One candidate at a time, calculations with vdW-DF2 in SIESTA 5.4.2 determine the band gap until one of 10 crystals of space group P3m1 gives 1.1 eV within 0.1 eV. A separate method, PBEsol, supplies the relaxed crystal structures used here.

The following table lists the mean atomic mass of each candidate, which is already known.

```
candidate	mean atomic mass (u)
MgSnO2	43.8
Al3SbAs2	58.8
RuW3N4	88.6
GaAlN2	31.2
Zr2Ge2SnC	76.4
TiNi3PtSi	74.5
Si3C	24.1
Sc2AlGa3N6	34.2
TiSi3C4	22.5
Si12Sn3C	44.1
```

Among crystals of space group P3m1, a higher mean atomic mass mostly goes with a smaller band gap, according to earlier results. The search uses this to choose candidates.

1. The search starts with Si3C, whose band gap comes out at 0.0 eV.
2. The result falls short of the target. The search moves to a lower mean atomic mass and takes TiSi3C4 (22.5 u), which gives 1.2 eV.

The crystal therefore fits the target, which ends the search.